This search covers 12 crystals of space group P4/mmm. The goal is a shear modulus of 86 GPa within 4 GPa, and candidates are calculated one after another using SevenNet-l3i5+D3(BJ) in SevenNet. Previous calculations provide the formation energy for every candidate:

```
candidate  formation energy (eV/atom)
LaAl2BiO6                      -2.786
RbHf2AlO6                      -2.958
CsRbCl2                        -2.076
KNaTa2O6                       -2.711
CsN3                           -0.282
NaLaSn2O6                      -2.185
Ba2ZrPbO6                      -2.557
NaLiTa2O6                      -2.632
RbN3                           -0.270
KN3                            -0.278
Sr2ScNbO6                      -3.104
CsRbF2                         -2.683
```

We rely on a trend seen earlier for crystals of space group P4/mmm: where the formation energy is higher, the shear modulus is mostly lower. This helps decide which candidate comes next.

Starting with CsRbCl2, we obtain 10 GPa. Too low. We move to a crystal with a lower formation energy, namely Sr2ScNbO6 (-3.104 eV/atom), which gives 83 GPa. That result is within the tolerance, so this crystal is the one sought.